The task is to find, among 9 crystals that contain vanadium, a crystal with a density of 5.995 g/cm³ to within 0.200 g/cm³. Each candidate is calculated in turn with PBE in Quantum ESPRESSO.

The candidates and their known mean atomic mass are listed below.

| candidate | mean atomic mass (u) |
|---|---|
| VZn4AlO8 (P2/m) | 33.4 |
| Cs2KScV2O8 (P3m1) | 41.4 |
| Ti2V2CN (Pm) | 37.3 |
| V2CoRuSi2 (Pmn2_1) | 53.0 |
| TiNbVCo9 (P4mm) | 60.2 |
| TiV2Si2C5 (R3m) | 26.6 |
| VW (CsCl type) | 117.4 |
| VPtSi (half-Heusler) | 91.4 |
| VSi2 (I4/mmm) | 35.7 |

Among crystals that contain vanadium, a higher mean atomic mass has mostly gone with a higher density in earlier results, which helped direct the search.

We begin with VW, which gives 13.345 g/cm³. The value exceeds the target, so the next candidate has a lower mean atomic mass. This is Cs2KScV2O8, with 41.4 u, and it gives 3.868 g/cm³. From the last two results, a linear estimate suggests a mean atomic mass of about 58.5 u. Among the remaining crystals, TiNbVCo9 (60.2 u) lies nearest and gives 8.784 g/cm³. Following a linear estimate of about 49.5 u for the mean atomic mass, we choose V2CoRuSi2, the closest remaining candidate at 53.0 u, and obtain 6.810 g/cm³. The guiding rule, applied to the results gathered so far, narrows the mean atomic mass of the wanted crystal to the range from 41.4 u to 53.0 u. None of the candidates left to try falls within it, so the screening stops short of its aim, the nearest value being the 6.810 g/cm³ found for V2CoRuSi2.